### Poisson's ratio of Pb (fcc) as a function of pressure

Calculations with PBEsol in Quantum ESPRESSO determine the pressure at which the Poisson's ratio of Pb (fcc) comes to 0.382, within 0.001. The available settings are limited to 0, 1, 2 and 4 GPa.

The search starts at 0 GPa, which gives 0.379.

An end-of-range setting was used first. Its value was too low, and only one direction was left open. The next run, at 1 GPa, gave 0.382.

This lies within the tolerance of the target, so the search ends.